# Finding a crystal with a target formation energy among crystals of space group Cmcm

We screen 11 crystals of space group Cmcm for a formation energy of -1.670 eV/atom, allowing 0.100 eV/atom, with sequential PBE+U calculations in VASP 6.6.1. The candidates and their known mean atomic mass are as follows.

```
candidate    mean atomic mass (u)
Gd3Mn2Ge3                     100
KInCoO3                        43
Eu3WC7                         66
K4MnAuO5                       44
Li2VOF4                        20
MnIn3Ni2O9                     44
MnSO4                          25
Rb2EuZn7                       78
GdAl8Ga2Fe2                    48
MgVCuO4                        29
RbMgCrF7                       29
```

We select candidates using earlier results for crystals of space group Cmcm, in which a higher mean atomic mass mostly accompanies a higher formation energy. We start with MnSO4 and obtain a formation energy of -2.045 eV/atom. A higher mean atomic mass should raise the result, so we calculate MgVCuO4, with 29 u, and find -2.224 eV/atom. The rule of thumb fails for MgVCuO4, whose result lies further from the target. The mean atomic mass alone thus does not determine the result, and we continue. A higher mean atomic mass should raise the result, so we calculate KInCoO3, with 43 u, and find -1.625 eV/atom. This makes it the crystal sought, and the search stops here.